The task: find one of 15 crystals with the rock-salt structure whose Fermi velocity is 8.29 ×10⁵ m/s, within 0.40 ×10⁵ m/s. We calculate candidates one by one with LDA in CP2K.

For each candidate, earlier calculations provide the mean nearest-neighbour distance. We list these values below.

| candidate | mean nearest-neighbour distance (Å) |
|---|---|
| ZrP | 2.5991 |
| ZnTe | 2.8153 |
| CuO | 2.0743 |
| ZrAs | 2.6827 |
| TiAs | 2.5396 |
| InC | 2.3677 |
| VC | 2.0451 |
| NiI | 2.6656 |
| SnP | 2.7369 |
| CuTe | 2.6941 |
| HgTe | 2.9894 |
| NiO | 2.0220 |
| YS | 2.7007 |
| SbTe | 3.1150 |
| GaAs | 2.6363 |

Earlier data on crystals with the rock-salt structure show a trend. Those with a larger mean nearest-neighbour distance mostly also have a higher Fermi velocity. We let this trend guide the search.

1. NiO goes first. It gives 4.26 ×10⁵ m/s.
2. The result lies below the target. The next candidate needs a larger mean nearest-neighbour distance. We take InC (2.3677 Å) and get 8.18 ×10⁵ m/s.

This is the crystal we are looking for, so the search ends.